# Picking a crystal with a given mean nearest-neighbour distance from crystals that contain titanium

Which of these 9 crystals that contain titanium reaches a mean nearest-neighbour distance of 2.00 Å (within 0.01 Å)? We check one candidate after another with CHGNet 0.3.0 calculations in the chgnet package. Here are the candidates with their known mean atomic mass:

| candidate | mean atomic mass (u) |
|---|---|
| TiSnPb2O6 (Fm-3m) | 68 |
| MgTi2O4 (spinel) | 26 |
| La2TiFeO6 (P4/mmm) | 48 |
| Ti4O5 (I4/m) | 30 |
| TiPt8 (I4/mmm) | 179 |
| SrTiFe2O6 (P4/mmm) | 34 |
| ZrTiO4 (Pmma) | 34 |
| HfTi3O8 (C2/m) | 38 |
| BaTiO3 (R3m) | 47 |

The choice is guided by a trend seen in earlier results for crystals that contain titanium: the ones with a higher mean atomic mass mostly have a larger mean nearest-neighbour distance.

The first candidate, BaTiO3, gives 2.06 Å. That is too high. The next candidate, ZrTiO4, has a lower mean atomic mass (34 u) and gives 2.00 Å. This is close enough to the target of 2.00 Å, so the search ends with this crystal after two runs.